**Determination of the pressure that yields a prescribed Fermi velocity in Hg2TeSe (R-3m)**

Calculations with revPBE in FLEUR are used to find the pressure for which Hg2TeSe (R-3m) attains a Fermi velocity of 6.070 ×10⁵ m/s, to within 0.010 ×10⁵ m/s. The crystal structures had previously been relaxed with PBE. The settings considered here are restricted to 0, 0.5, 1 and 1.5 GPa.

The first run, at 0 GPa, yields 5.980 ×10⁵ m/s. The first calculation used the setting at one end of the range and gave a value below the target. The search was accordingly restricted to the remaining side, where 0.5 GPa yielded 6.075 ×10⁵ m/s. This lies within the tolerance, and the search was concluded after two runs.